Finding a crystal with a target change in volume per atom among mercury-doped crystals

Our question is which of 13 mercury-doped crystals has a change in volume per atom of 5.23 %, allowing a tolerance of 0.20 %. We calculate the change in volume per atom with PET-OMat-S+D3(BJ) in UPET, one candidate after another.

Before we start, it helps to look at what earlier calculations tell us. The following table gives the distance to the site's neighbours for each candidate.

| candidate | crystal structure | defect | mean distance to neighbours (Å) |
|---|---|---|---|
| GaInTeSe | P-6m2 | Hg-doped, cell of 32 atoms | 2.8251 |
| AlCuO2 | P6_3/mmc | Hg-doped, cell of 32 atoms | 2.1915 |
| Al4Ga2As3P3 | P3m1 | Hg-doped, cell of 48 atoms | 2.5129 |
| LaAuO2 | P6_3/mmc | Hg-doped, cell of 32 atoms | 2.4730 |
| Al3GaO6 | R3 | Hg-doped, cell of 40 atoms | 2.3177 |
| GaInSe2 | P-6m2 | Hg-doped, cell of 32 atoms | 2.7024 |
| YAlN2 | R-3m | Hg-doped, cell of 28 atoms | 2.4200 |
| AlGaIn2P4 | P3m1 | Hg-doped, cell of 32 atoms | 2.5329 |
| LaGaO3 | R-3c | Hg-doped, cell of 30 atoms | 2.2421 |
| GaIn2AsP2 | Cm | Hg-doped, cell of 36 atoms | 2.5638 |
| Sc3InN4 | P2/c | Hg-doped, cell of 32 atoms | 2.4052 |
| GaInSeS | P-6m2 | Hg-doped, cell of 32 atoms | 2.6916 |
| NaLaO2 | R-3m | Hg-doped, cell of 28 atoms | 2.7746 |

Earlier work on mercury-doped crystals shows a trend that helps here, since a larger distance to the site's neighbours tends to come with a smaller change in volume per atom. Following this trend, we can pick the next candidate more sensibly. To get started, we calculate Hg-doped GaInSeS and obtain -0.53 %. Since the result is too low, the next candidate should have a smaller distance to the site's neighbours. Hg-doped LaGaO3, at 2.2421 Å, gives 5.25 %. So this is the crystal we were looking for, with a result close enough to 5.23 %. The search took two runs.